Determination of the shear strain between [0001] and [1-100] at which Mg3ZnSe4 (R-3m) attains a specified band gap

This entry documents a search for the shear strain between [0001] and [1-100] at which Mg3ZnSe4 (R-3m) attains a band gap of 0.74 eV (tolerance 0.01 eV), using PBEsol in VASP. Results exist for the settings 0, +2.25, +4.5 and +6.75 % only. Intermediate settings were not computed.

The first run, at +4.5 %, gives 0.77 eV.

The result lies above the target. To establish the direction, a second calculation is performed at +6.75 %, which yields 0.70 eV. Between the adjacent settings +4.5 % and +6.75 % the result passes 0.74 eV, but neither setting gives a value within the tolerance. The best available is +4.5 %, which gives 0.77 eV. Interpolating linearly between the two suggests that the target would be reached near +5.5 %.